Problem: find the biaxial strain in the (10-10) plane for which the minimum direct gap of CdS (wurtzite) equals 1.081 eV within a tolerance of 0.009 eV. Calculations use vdW-DF-cx in SIESTA. Consider only -1, 0, +1 and +2 %, since runs at any other setting are not possible here.

The run at 0 % returns 1.247 eV. The result exceeds the target. With only one run the direction is unknown, so we calculate at +2 % as well and obtain 1.078 eV. The result is within the tolerance of the target value, so no further run is needed. The search took two runs.